Here 12 crystals that contain lanthanum are screened for a density of states near the Fermi level of 0.23 states/eV per atom, with a tolerance of 0.04 states/eV per atom, by calculating one candidate after the other with LAK in VASP 6.6.1. These calculations start from structures that had already been relaxed with PBEsol. The mean atomic mass is already known for every candidate and is listed below.

```
candidate           mean atomic mass (u)
CaLa2CrO6 (R-3)                    46.59
La2AgPtGe2 (P-6m2)                121.00
LaAl2Ge2 (P-3m1)                   67.63
LaTiCoAu (Amm2)                   110.67
LaRu3As2 (P6/mmm)                  98.66
La2FeSnS6 (Fm-3m)                  64.47
LaHfCoAu (Amm2)                   143.33
La2Ge (P6_3/mmc)                  116.82
La3ScC (Pm-3m)                     94.74
La2PtSnO6 (R-3)                    68.76
La2AlFeO6 (P4/mmm)                 45.66
LaCrAsO (P4/nmm)                   70.46
```

For crystals that contain lanthanum, earlier results show that the density of states near the Fermi level is mostly higher where the mean atomic mass is higher, so the search follows that trend.

First up is LaHfCoAu, with a result of 0.73 states/eV per atom. Being too high, this calls for a candidate with a mean atomic mass that is lower. LaRu3As2, at 98.66 u, gives 0.59 states/eV per atom. That is too high, so the next candidate should have a mean atomic mass that is lower: La2PtSnO6, with 68.76 u. It gives 0.45 states/eV per atom. As the result lies above the target, the search continues with CaLa2CrO6, where the mean atomic mass is lower at 46.59 u, and obtains 0.51 states/eV per atom. This is a step away from the target for CaLa2CrO6, which the rule of thumb did not predict, so the mean atomic mass is not the whole story. The search continues with the remaining candidates. Being too high, this calls for a candidate with a mean atomic mass that is lower. La2AlFeO6, at 45.66 u, gives 0.23 states/eV per atom. This is the one we were after, which ends the search after five runs.